At which strain along [001] under uniaxial stress does the volume per atom of TaNb3CN3 (Pmm2) come to 10.98 Å³, within a tolerance of 0.01 Å³? To answer this, a series of PBE calculations was run in CP2K. Calculations are available only at -1, -0.5, 0, +0.5 and +1 %, so the answer can be given only in terms of these settings.

The first run, at 0 %, gives 11.04 Å³.

The value obtained so far is too high, and since stretching a crystal usually gives it more volume, the next run was placed at -1 %, which gave 10.98 Å³.

This lies within the tolerance of the target, and the search therefore ends here.